Target for this search: a Fermi velocity of 6.158 ×10⁵ m/s for TiWN2 (R-3m), within 0.006 ×10⁵ m/s, set by choosing the pressure. The runs are done with PBEsol in VASP 6.6.1. Runs are possible only at the following settings: 0, 1.5, 3 and 6 GPa.

The first run, at 6 GPa, gives 6.212 ×10⁵ m/s. Starting from an end setting gave a result that is too high. The search therefore proceeds in the one direction left open, to 1.5 GPa, where the result is 6.124 ×10⁵ m/s.

Following a linear estimate from the last two results, the target lies near 3.2 GPa, so the next run is at 3 GPa. It gives 6.154 ×10⁵ m/s. That is close enough to 6.158 ×10⁵ m/s, and the search stops after three runs.